WMoN (I4_1md): setting the transverse strain by strain along [110] under uniaxial stress

Sought here is the strain along [110] under uniaxial stress that gives WMoN (I4_1md) a transverse strain of 0.69 % within 0.07 %. The values come from PBEsol in Quantum ESPRESSO. Sampling is restricted to -2, -1, +1 and +2 %, with nothing in between.

First run: +2 %, giving -0.63 %. Next is +1 %, chosen because a crystal that is stretched in one direction usually shrinks across it and the value so far is too low. It gives -0.32 %.

By a linear estimate, the target lies at about -2.3 %. Running at the nearest setting, -2 %, yields 0.70 %. After three runs, -2 % gives 0.70 %, which meets the target of 0.69 %.